This search goes through 9 crystals that contain tantalum looking for an effective hole mass of 0.558 mₑ (tolerance 0.080 mₑ). Each candidate is calculated on its own, using SCAN in VASP.

For a start, here is the minimum direct gap of each candidate from earlier calculations.

```json
[
  {"candidate": "LuYTa2O8", "structure": "P2", "minimum direct gap (eV)": 4.914},
  {"candidate": "Ta2PbBi2O9", "structure": "I4/mmm", "minimum direct gap (eV)": 3.026},
  {"candidate": "NaLiTaNbO6", "structure": "R3", "minimum direct gap (eV)": 3.740},
  {"candidate": "TaPb2BiO6", "structure": "C2/m", "minimum direct gap (eV)": 2.452},
  {"candidate": "Sr2TaBiO6", "structure": "C2/m", "minimum direct gap (eV)": 2.775},
  {"candidate": "ScTaSn2O6", "structure": "Fm-3m", "minimum direct gap (eV)": 2.201},
  {"candidate": "Ta2MoO8", "structure": "Cmm2", "minimum direct gap (eV)": 1.908},
  {"candidate": "Ca2TaBiO6", "structure": "C2/m", "minimum direct gap (eV)": 2.786},
  {"candidate": "LaLuTa2O8", "structure": "P2", "minimum direct gap (eV)": 4.685}
]
```

Among crystals that contain tantalum, a larger minimum direct gap mostly goes with a larger effective hole mass in earlier results. We use that to guide the choice.

Ta2PbBi2O9 goes first and gives 0.827 mₑ. Since the value exceeds the target, the next candidate is Sr2TaBiO6, whose minimum direct gap is smaller at 2.775 eV. Its result is 0.473 mₑ. The linear estimate points to a minimum direct gap of about 2.835 eV. Closest among the rest is Ca2TaBiO6, with 2.786 eV. Result: 0.560 mₑ. That matches 0.558 mₑ within the tolerance, so this is our crystal.